The task was to find which of 12 crystals of 5 elements has a shear modulus of 11 GPa, within 2 GPa. The shear modulus was calculated for one candidate at a time with SevenNet-l3i5 in SevenNet 0.13.0. The volume per atom of each candidate was already known from earlier calculations and is listed below.

| candidate | structure | volume per atom (Å³) |
|---|---|---|
| CaHf4Zn2SnO12 | Immm | 12.55 |
| Zn2Co2Ru2SiGe | P-4m2 | 12.63 |
| YScAlBiO6 | R3 | 12.78 |
| Ga5SbAsPN2 | Cm | 18.40 |
| BaNa4SrCd2Sb4 | Pm | 30.96 |
| ZnCd2Hg3Te3Se3 | Cm | 32.33 |
| ZrTiSi2N4O2 | P1 | 14.93 |
| Ca2MgCd2HgO6 | Cm | 15.79 |
| HfSiGe2N4O2 | P1 | 15.12 |
| Zn6Be2TeSeS6 | Pm | 20.39 |
| AlGa3In2Sb3As3 | P1 | 28.73 |
| ScZr3HfAlN2 | P3m1 | 17.01 |

For crystals of 5 elements, earlier results indicated that the shear modulus was mostly lower where the volume per atom was larger. The search made use of this.

Run one was done for YScAlBiO6 and gave 59 GPa.

Since the value exceeded the target, AlGa3In2Sb3As3 was chosen for its larger volume per atom of 28.73 Å³. The result was 21 GPa.

With the result too high, the search moved to a larger volume per atom: ZnCd2Hg3Te3Se3 (32.33 Å³), which gave 12 GPa.

The requirement was met, and no further crystals were examined.